A series of AM05 calculations with VASP 6.6.1 was used to identify the biaxial strain in the (0001) plane at which the strain normal to the plane of Al2PN (P3m1) comes to 1.34 %, within 0.10 %. Calculations are available only at the following settings: -2, -1, +1 and +2 %.

We began at +1 %, which yields -0.51 %. It is known that a crystal that is stretched in a plane usually gets thinner across it. As the value so far was too low, the search moved to -1 %, where the result was 0.68 %.

A linear estimate from the last two results places the target near -2.1 %. At the closest available setting, -2 %, we obtain 1.28 %. This lies within the tolerance of the target value, and the search therefore stops here.